### Tuning the density of KLaCrO3 (Imm2) by biaxial strain in the (001) plane

The task is to find the biaxial strain in the (001) plane at which KLaCrO3 (Imm2) has a density of 5.14 g/cm³, within 0.01 g/cm³. The runs use PBEsol in the unnamed plane-wave code. Only the following settings are available: 0, +0.8, +1.6 and +2.4 %.

At 0 %, the first run gives 5.34 g/cm³. Because stretching a crystal usually lowers its density and the current value is too high, the next setting to try is +0.8 %. This yields 5.27 g/cm³. From the last two runs, a straight line puts the target at about +2.29 %. At +2.4 % the value is 5.14 g/cm³. The tolerance is met. The search stops here.